rSCAN calculations in VASP 6.6.1, done one candidate at a time, are used to find which of 11 crystals of space group C2/m that contain oxygen has a band gap within 0.100 eV of 4.509 eV. Before these calculations, all structures were relaxed with a different method, PBE. Each candidate is listed with its mean atomic mass, which is known beforehand.

| candidate | mean atomic mass (u) |
|---|---|
| AlGaO3 | 28.94 |
| In2Si2O7 | 36.16 |
| Na2CO3 | 17.66 |
| V2NiSnO8 | 33.94 |
| Mg5ZnO6 | 23.57 |
| SnPbO3 | 74.78 |
| Ta2Cu2O7 | 54.63 |
| CuSnO3 | 46.05 |
| V2Cu2O7 | 31.00 |
| Mg5CdO6 | 27.49 |
| MgSnO3 | 38.20 |

The choice is guided by earlier results for crystals of space group C2/m that contain oxygen, in which a higher mean atomic mass mostly goes with a smaller band gap.

1. The search begins with CuSnO3, for which the band gap is 0.000 eV.
2. The value is too low. Mg5ZnO6, whose mean atomic mass is lower at 23.57 u, comes next and gives 4.225 eV.
3. We next take Na2CO3, whose mean atomic mass of 17.66 u is closest to the linear estimate of 22.06 u from the last two results. It gives 4.482 eV.

This crystal meets the target within the tolerance, and no further candidates need to be checked.